In this example we want to find the biaxial strain in the (0001) plane at which the volume per atom of SiO2 (P3_121) comes to 12.6 Å³, within 0.1 Å³. We answer this with calculations using PBEsol in VASP 6.6.1. Only -2.4, -1.2, 0, +1.2 and +2.4 % are available as settings for the runs, and any answer must be chosen from among them.

To get started, we calculate at 0 % and obtain 12.9 Å³.

Because the current value is too high, we need to push it the other way. Here a basic physical fact helps: stretching a crystal usually gives it more volume. Following it, we choose -2.4 % and obtain 12.3 Å³.

Using a straight line through the last two points, we estimate that the target lies at about -1.2 %. The run at -1.2 %, the nearest available setting, yields 12.6 Å³.

With 12.6 Å³ at -1.2 %, we have reached the target of 12.6 Å³. The search took three runs.